Searching among crystals of three elements for a given minimum direct gap

Using PW91 in FLEUR, we calculate the minimum direct gap of 9 crystals of three elements one at a time until one reaches 0.90 eV, within 0.10 eV. Before these calculations, the structures were relaxed with LDA, which is not the method used for the values themselves.

For each candidate, the mean atomic mass is known in advance, as the following table shows.

```
candidate,structure,mean atomic mass (u)
Sc3InN4,Cmmm,38.21
ScTlO2,R-3m,70.33
ScTaO4,P-4m2,48.32
Pb4Te3Se,R-3m,161.32
NaTaO3,cubic perovskite,50.39
KScO2,R-3m,29.01
Al3AsP2,P3m1,36.30
Mg3SeS2,P-3m1,36.00
LiGaO2,P4/mmm,27.17
```

Among crystals of three elements, a higher mean atomic mass has mostly gone together with a smaller minimum direct gap in earlier results. This trend, which we apply only within crystals of three elements, guides our choice.

1. Beginning with NaTaO3, we find a minimum direct gap of 3.13 eV.
2. The result is too high, so we pick Pb4Te3Se, which has a higher mean atomic mass of 161.32 u. Its calculation gives 0.55 eV.
3. Since the result is below the target, we turn to a crystal with a lower mean atomic mass, namely ScTlO2 (70.33 u). It gives 1.13 eV.

After three runs, the search stops without finding the crystal it was meant to find. The rule behind the search and the values obtained so far place the wanted mean atomic mass between 70.33 u and 161.32 u, but no remaining candidate has a mean atomic mass in that range. Of the crystals computed, ScTlO2 came closest, with 1.13 eV.